The question was which of 8 crystals of three elements had a band gap of 1.968 eV, within 0.100 eV. It was answered by PW91 calculations in ABINIT, one candidate after another. The table below lists the formation energy of the candidates, taken from earlier calculations.

```
candidate        formation energy (eV/atom)
Na3SI (R3m)                          -1.191
MoSiC2 (R3m)                          0.242
Na3LiH4 (Pm-3m)                      -0.220
Na3SI (Pm-3m)                        -1.191
Zn2TeSe (P-4m2)                      -0.577
Zn2TeSe (P3m1)                       -0.567
KCuCl2 (P4/mmm)                      -0.929
WSiC2 (R3m)                           0.261
```

Earlier results for crystals of three elements showed that those with a higher formation energy mostly had a smaller band gap. This guided the choice of candidates.

The search began with Na3LiH4, whose band gap came out as 3.557 eV. The result was above the target, and the next candidate was chosen with a higher formation energy. This was WSiC2 (0.261 eV/atom), which gave 0.000 eV. From the last two results, a straight line pointed to a formation energy of about -0.005 eV/atom. The remaining crystal closest to this was MoSiC2, with 0.242 eV/atom. Its result was 0.000 eV. The search ended without a match. Based on the results obtained and the rule that guided the search, the wanted crystal was expected to have a formation energy between -0.220 eV/atom and 0.242 eV/atom, but none of the untried candidates fell in that range. The closest result was that of Na3LiH4, at 3.557 eV.